I look for the pressure at which the volume per atom of ReSnS4 (P2/m) comes to 18.6 Å³, within 0.1 Å³, using rev-vdW-DF2 in VASP. Only the settings 0, 2, 4 and 6 GPa can be calculated here.

The first run, at 0 GPa, gives 20.1 Å³. Because pressure lowers the volume per atom and the current value is too high, the next setting to try is 2 GPa. It gives 19.2 Å³. A linear estimate from the last two runs puts the target near 3.3 GPa, so I run at 4 GPa, the closest available setting. It gives 18.6 Å³. With this, the search is done. The result is within the tolerance, and it took three runs.